**A target formation energy among crystals of space group I-42d**

We searched 9 crystals of space group I-42d for a formation energy of -0.633 eV/atom within 0.020 eV/atom, calculating one candidate at a time with optB88-vdW in CP2K. Each candidate with its known mean atomic mass:

| candidate | mean atomic mass (u) |
|---|---|
| AlAgTe2 | 97.5 |
| CdGeAs2 | 83.7 |
| GaAlAs2 | 61.6 |
| LiGaS2 | 35.2 |
| CdSiAs2 | 72.6 |
| InAuTe2 | 141.7 |
| CdSnSb2 | 118.7 |
| AgGaS2 | 60.4 |
| GaAuS2 | 82.7 |

Among crystals of space group I-42d, a higher mean atomic mass has mostly gone with a higher formation energy in earlier results. The choice follows this.

Starting with CdGeAs2, the formation energy comes out as -0.090 eV/atom. Since the value is too high, we pick LiGaS2 with its lower mean atomic mass (35.2 u) and obtain -1.207 eV/atom. From a straight line through the last two points, the mean atomic mass should be near 60.1 u. We choose AgGaS2, with 60.4 u, and obtain -0.645 eV/atom. This lies close enough to the target of -0.633 eV/atom, which makes this crystal the answer.